The aim is to find the biaxial strain in the (001) plane that brings the volume per atom of Mg4ZrSnO8 (P2/m) to 11.595 Å³ with a tolerance of 0.030 Å³. Calculations are carried out at the rigid-ion Morse level in LAMMPS 22 Jul 2025. The search is restricted to the discrete settings 0, +1.5, +3 and +4.5 %.

At 0 %, the first run returns 11.391 Å³. The result to date is too low. It is established that stretching a crystal usually gives it more volume, so the search continues with +3 %, for which a value of 11.817 Å³ is obtained. A linear estimate from the two latest runs gives approximately +1.4 %. Running at the nearest available setting, +1.5 %, yields 11.604 Å³. The search is complete: +1.5 % gives 11.604 Å³, meeting the target after three runs.